Setting the change in volume per atom of AlIr (CsCl type) by pressure

Target: a change in volume per atom of -1.4 % for AlIr (CsCl type), to within 0.1 %, by varying the pressure. Calculations were done with MACE-MPA-0 in MACE 0.3.16. Calculations can only be run at the following settings: 2, 4, 6 and 8 GPa.

We started at 8 GPa, which gives -2.7 %. Starting from an extreme setting gave a value below the target. That leaves only the settings on one side, and 6 GPa comes next, at -2.1 %.

The last two points, joined by a straight line, meet the target at about 3.7 GPa. We used 4 GPa, the nearest setting, which gives -1.4 %. That falls within the tolerance, which ends the search after three runs.